### Finding the strain along [001] under uniaxial stress that gives YTaGe2O8 (I-4m2) the wanted minimum direct gap

For YTaGe2O8 (I-4m2), we search for the strain along [001] under uniaxial stress that gives a minimum direct gap of 3.353 eV, within 0.020 eV. Each run uses PBEsol in CP2K. We can run the calculations only at 0, +1.5, +3 and +4.5 %.

Starting at 0 %, we obtain 3.488 eV. We begin at the edge of the range and get a value that is too high. This leaves one direction open, so we continue with +3 % and obtain 3.198 eV. From the last two runs, a linear estimate gives about +1.4 %. The nearest setting we can use is +1.5 %, and it gives 3.348 eV. That is within the tolerance, so no further runs are needed.